Selecting from crystals of the NiAs type by maximum zone-centre phonon frequency without LO shift

The task: find which of 14 crystals of the NiAs type reaches a maximum zone-centre phonon frequency without LO shift of 189.2 cm⁻¹, within 7.0 cm⁻¹, calculating one candidate at a time with CHGNet 0.3.0 in the chgnet package.

The mean atomic mass of each candidate is already known:

| candidate | mean atomic mass (u) |
|---|---|
| RhSn | 110.8 |
| PbTe | 167.4 |
| AuSn | 157.8 |
| NbS | 62.5 |
| PdBi | 157.7 |
| MnS | 43.5 |
| NiAs | 66.8 |
| CuSn | 91.1 |
| ZrN | 52.6 |
| CoSn | 88.8 |
| NiS | 45.4 |
| RhBi | 155.9 |
| PtBi | 202.0 |
| ZnS | 48.7 |

In earlier results for crystals of the NiAs type, mean atomic mass and maximum zone-centre phonon frequency without LO shift mostly move in opposite directions, a higher mean atomic mass coming with lower values of maximum zone-centre phonon frequency without LO shift. The next candidate is chosen accordingly.

The first result, for RhSn, is 137.6 cm⁻¹. That is too low, so a crystal with a lower mean atomic mass comes next: CoSn, with 88.8 u. It gives 154.3 cm⁻¹. Too low. Moving to a lower mean atomic mass, the next candidate is NiAs (66.8 u), which yields 194.0 cm⁻¹. This is the crystal that was looked for, and the search ends.